At which pressure does the density of TiH2 (fluorite) come to 3.902 g/cm³, within 0.008 g/cm³? Calculations with PBE in ABINIT answer this. No values are stored for settings other than 0, 1.5, 3, 4.5 and 6 GPa.

The search opens with a run at 0 GPa, which gives 3.821 g/cm³. The value so far is too low. Since pressure raises the density, the next run uses 1.5 GPa, which gives 3.861 g/cm³.

Drawing a straight line through the last two results puts the target near 3.0 GPa. The closest setting on offer, 3 GPa, gives 3.900 g/cm³. With the target of 3.902 g/cm³ met within the tolerance, the search ends.

Each run mentioned so far is given below, in order of execution.

| pressure (GPa) | density (g/cm³) |
|---|---|
| 0 | 3.821 |
| 1.5 | 3.861 |
| 3 | 3.900 |